Among 13 crystals that contain germanium, one with a Young's modulus of 52 GPa, within 9 GPa, is sought. The Young's modulus is obtained with LDA in SIESTA 5.4.2, one candidate per run.

Earlier calculations give the formation energy for every candidate, as shown in the following table.

\begin{tabular}{lr}
\hline
candidate & formation energy (eV/atom) \\
\hline
ZnGeN2 (R3m) & -0.437 \\
Li2CdGe (Heusler) & -0.330 \\
Mg2SiGeO6 (C2/m) & -2.813 \\
Ge2Pb3C (I-4m2) & 0.806 \\
CoGe2 (fluorite) & -0.170 \\
Si6GeSn (R3m) & 0.067 \\
Sr2SiGeO6 (Fm-3m) & -2.963 \\
ScNbSiGeO8 (I-4m2) & -2.981 \\
SiGeSn2O8 (I-4m2) & -2.064 \\
CaSiGe (R3m) & -0.521 \\
GeSn (zinc blende) & 0.024 \\
Ge2SeS (R-3m) & -0.348 \\
CdCuAgGeTe4 (I-4) & -0.010 \\
\hline
\end{tabular}

The candidates are crystals that contain germanium. For such crystals that contain germanium, earlier results link a higher formation energy with a lower Young's modulus in most cases. The choice relies on this link. The first candidate is ScNbSiGeO8, with a Young's modulus of 252 GPa. The value exceeds the target, so the search moves to a higher formation energy. Li2CdGe, at -0.330 eV/atom, gives 73 GPa. Joining the two most recent results by a straight line indicates a formation energy of about -0.019 eV/atom. Among those left, CdCuAgGeTe4 (-0.010 eV/atom) lies nearest and gives 46 GPa. This crystal meets the target, which ends the search.